The biaxial strain in the (0001) plane required for a prescribed volume per atom in Al2GaInO6 (R3)

For Al2GaInO6 (R3), I determine with PBE calculations in VASP the biaxial strain in the (0001) plane at which the volume per atom comes to 10.36 Å³ within 0.02 Å³. Only the settings -1.6, -0.8, 0, +0.8 and +1.6 % could be computed, so the answer has to be chosen from among them.

At 0 %, the first calculation yields 10.13 Å³. At this point my result was too low. It is known that stretching a crystal usually gives it more volume, so the next setting I chose was +0.8 %, and it yielded 10.24 Å³. Drawing a straight line through the two most recent results, I place the target at about +1.67 %. The calculation at +1.6 %, the closest setting available, yields 10.35 Å³. This is close enough to 10.36 Å³ to meet the tolerance, and I stopped there.